The question here is at which share of Al replaced by Ga the band gap of Al3InO6 (R3) reaches 2.886 eV, within 0.080 eV. We answer it with r2SCAN calculations in the unnamed code. The choice is limited to 0, 33.3, 66.7 and 100 %. Runs at other settings are not possible.

The first run, at 33.3 %, gives 3.870 eV. Since the result is too high and the direction is not yet known, a second run follows at 0 %, giving 4.488 eV.

The last two points, joined by a straight line, suggest about 86 %. We take the nearest available setting, 100 %, which gives 2.914 eV. That is close enough to the target of 2.886 eV, and the search stops after three runs.